Finding a given minimum direct gap among crystals that contain silicon

Calculations with HSE06 in VASP are used, one candidate at a time, to find which of 11 crystals that contain silicon reaches a minimum direct gap of 5.7 eV, allowing 0.2 eV. All structures were first relaxed with PBEsol, and the properties were then calculated on those geometries. The candidates are listed below together with their known mean atomic mass.

| candidate | structure | mean atomic mass (u) |
|---|---|---|
| Si2GeSnO8 | Immm | 31.3 |
| Si4GeSn | Cm | 50.6 |
| TiSiO4 | P2 | 23.3 |
| Si3CO8 | C2 | 18.7 |
| Li4ZrTiSi2O10 | P4mm | 21.3 |
| SiC2N4 | Pn-3m | 15.4 |
| Si4GeSn | Imm2 | 50.6 |
| Si3Ge5 | Pm | 55.9 |
| TiSi2SnO8 | I-4m2 | 29.2 |
| Si3Sn | P-4m2 | 50.7 |
| SiGe2 | P-3m1 | 57.8 |

Earlier results for crystals that contain silicon show that those with a higher mean atomic mass mostly have a smaller minimum direct gap, and this guides the choice of candidates.

First to be calculated is TiSi2SnO8, which comes out at 4.7 eV.

To bring the result up, a crystal with a lower mean atomic mass is needed, and TiSiO4, with a mean atomic mass of 23.3 u, gives 5.8 eV.

With this the result falls inside the tolerance, which identifies the crystal that was looked for.